Goal: find the pressure at which the mean nearest-neighbour distance of CdPbTeS (P4/mmm) reaches 2.882 Å, within 0.001 Å. Calculations with PBEsol in SIESTA are used to answer this. Runs can be done at 0, 0.5, 1 and 2 GPa only.

First run at 0 GPa: 2.909 Å. Current result is too high, and pressure usually brings the atoms closer together. That points to 1 GPa, which comes out at 2.895 Å.

Drawing a straight line through the two latest results puts the target at about 1.93 GPa, so 2 GPa is used as the nearest available setting. Result: 2.882 Å. That is within tolerance, so the search stops here.